# Finding the biaxial strain in the (0001) plane that gives AlBPN (R3m) a chosen maximum zone-centre phonon frequency without LO shift

At what biaxial strain in the (0001) plane does the maximum zone-centre phonon frequency without LO shift of AlBPN (R3m) come to 851 cm⁻¹, give or take 1 cm⁻¹? This search answers the question with PBEsol calculations run in VASP 6.6.1. Runs are available at -1, 0, +1 and +2 % and at no other settings.

We begin at 0 % and obtain 858 cm⁻¹.

The result is higher than wanted. Which way to move is not yet known from one run, so the next calculation is at +2 %. It gives 846 cm⁻¹.

A straight line through the last two runs reaches the target at about +1.2 %. The nearest available setting is +1 %, which gives 851 cm⁻¹.

That is within the tolerance, and the search stops here, after three runs in total.